At which biaxial strain in the (001) plane does the minimum direct gap of BeS2 (Cccm) come to 1.44 eV, within 0.01 eV? Calculations with SCAN in VASP 6.6.1 answer this. Calculations can be run only at the following settings: 0, +1.5, +3 and +4.5 %.

The first run, at +3 %, gives 1.41 eV.

The result is too low. To see which way to move, a second run is made at +4.5 %, giving 1.37 eV.

The straight line through the last two points crosses the target at about +1.9 %. Running at +1.5 %, the closest available setting, gives 1.44 eV.

This is within the tolerance, so the search ends here after three runs.